This part of the data set records a search for the biaxial strain in the (0001) plane that brings the band gap of Ca3LiMgB3N6 (R-3m) to 2.00 eV, to within 0.01 eV, using calculations with PBEsol in VASP 6.6.1. Runs can be carried out at 0, +1.2, +2.4 and +3.6 % and at no other settings.

At 0 %, the starting point, the calculation yields 2.04 eV. The search began at one end of the settings, where the result turned out too high. Only one direction was left open after that, and the following run, at +1.2 %, gave 2.00 eV. As this lies within the tolerance of the target, the search ended at this point.